### A crystal with a chosen density of states near the Fermi level among crystals of space group Cm that contain sulfur

To find, among 9 crystals of space group Cm that contain sulfur, the one with a density of states near the Fermi level of 0.54 states/eV per atom, within 0.02 states/eV per atom, I calculated the candidates one by one using PBEsol in Quantum ESPRESSO.

The mean atomic mass was known beforehand for all candidates, and I have listed it in the table below.

| candidate | mean atomic mass (u) |
|---|---|
| Pt2Se3S | 110 |
| Zr5Se3S | 81 |
| RuTeS | 87 |
| Ti5Se3S | 56 |
| Hf5Se3S | 129 |
| Cu5TeS4 | 57 |
| Cu4HgSe2S3 | 71 |
| Pt3TeSe4S | 118 |
| Nb5Se3S | 82 |

Among crystals of space group Cm that contain sulfur, a higher mean atomic mass has mostly gone with a lower density of states near the Fermi level in earlier results, which helped decide which candidate to try.

The first candidate was Pt3TeSe4S, with a density of states near the Fermi level of 0.26 states/eV per atom. To bring the value up, the next candidate needed a lower mean atomic mass, so I took Nb5Se3S (82 u), which gave 0.53 states/eV per atom. That matches 0.54 states/eV per atom, so this crystal is the one the search was after.